## A search over crystals that contain silicon for a set maximum zone-centre phonon frequency without LO shift

We have 10 crystals that contain silicon. We look for one with a maximum zone-centre phonon frequency without LO shift of 388.9 cm⁻¹, within 20.0 cm⁻¹. Each candidate is calculated separately with PBE, using VASP 6.6.1.

Start with what is known. Earlier calculations give the following volumes per atom for the candidates.

```
candidate             volume per atom (Å³)
NiPdSi2 (Pmn2_1)                      13.7
Si2PbC3 (Imm2)                        12.7
HfVSi (half-Heusler)                  19.5
WSiC2 (P-4m2)                         12.0
MgSi2SnO7 (C2)                        11.6
ZrTiSi2 (Pmm2)                        16.4
SiPbO3 (R32)                          12.1
NiRuSi2 (P4/mmm)                      12.0
SiSn (Pmma)                           27.7
Si2Ge3Sn (Cc)                         24.2
```

To choose, we look at earlier results for crystals that contain silicon. There, a lower maximum zone-centre phonon frequency without LO shift mostly goes with a larger volume per atom.

The first candidate is MgSi2SnO7. Its maximum zone-centre phonon frequency without LO shift comes out as 1121.3 cm⁻¹. This is too high. So we pick a crystal with a larger volume per atom: SiSn, with 27.7 Å³. It gives 383.7 cm⁻¹. This crystal meets the target of 388.9 cm⁻¹. We stop after two runs.